The question was at which biaxial strain in the (0001) plane the minimum direct gap of MoS2 (P6_3/mmc) reached 2.033 eV, within 0.020 eV. We answered it with GLLB-SC calculations in GPAW 26.7.0. The geometries came from an earlier relaxation with PBE+D3(BJ). We could run the calculations at -1, 0, +1 and +2 % and at no other settings.

A first run at −1 % came out at 2.161 eV.

The first run had used the setting at one end of the range. Its result was too high. Only settings on one side were left. The next was 0 %. It gave 2.026 eV.

This lay within the tolerance of the target, so we stopped.

By interpolation, exactly 2.033 eV corresponded to about −0.05 %.